We ask at which biaxial strain in its plane the ionisation energy of AsP (single layer) reaches 4.89 eV, within 0.02 eV, and answer this with calculations using PBEsol in PySCF 2.15.1. Runs are available at -1.5, -0.75, 0, +0.75 and +1.5 % and at no other settings.

We begin at +0.75 % and obtain 4.80 eV. The first value is too low, but the way up is not yet clear. A run at 0 % gives 4.72 eV. The linear estimate from the last two runs points to about +1.59 %. We run the nearest available setting, +1.5 %, and obtain 4.88 eV. This value, 4.88 eV at +1.5 %, meets the target, and the search stops.